At which pressure does the minimum direct gap of MgTiO3 (P4mm) reach 5.010 eV, within 0.005 eV? Calculations with G0W0@PBE in VASP are used to answer this question. The geometries were not optimised in these calculations but taken from an earlier relaxation with r2SCAN. Within this study, a crystal can be computed at 0, 2.5, 5 and 10 GPa only.

An initial run is made at 0 GPa, and it gives 5.083 eV.

With the extreme setting of the first run giving too high a result, every remaining candidate lay on a single side of it. Of these, 5 GPa was tried next, and the calculation returned 5.000 eV.

With the target enclosed by the runs at 0 GPa and 5 GPa, the search continues at 2.5 GPa and obtains 5.013 eV.

That is close enough to the target of 5.010 eV, so the search stops after three runs.

Interpolation suggests that the precise value of 5.010 eV lies at around 3.08 GPa.